### Matching a wanted entropy at 298 K within crystals with the antifluorite structure

The question here is which of 11 crystals with the antifluorite structure has an entropy at 298 K of 32.3 J/(K·mol of atoms), within 0.9 J/(K·mol of atoms). We calculate the entropy at 298 K for one candidate at a time, using PET-OMAD-S in UPET. For every candidate we already know the mean atomic mass, as listed below.

| candidate | mean atomic mass (u) |
|---|---|
| Ca2Si | 36 |
| K2Te | 69 |
| Be2B | 10 |
| Mg2Ge | 40 |
| Rb2S | 68 |
| Ru2P | 78 |
| Li2Se | 31 |
| Na2O | 21 |
| Al2Pd | 53 |
| Mg2Si | 26 |
| Na2S | 26 |

Among crystals with the antifluorite structure, a higher mean atomic mass mostly goes with a higher entropy at 298 K, according to earlier results. This guided which candidate to try next.

First we calculate Mg2Si and obtain 25.7 J/(K·mol of atoms). The result is below the target. We therefore pick Ca2Si, whose mean atomic mass is higher at 36 u, and obtain 32.5 J/(K·mol of atoms). This is within the tolerance of the target value, so this crystal is the one we wanted and no further candidates need to be checked.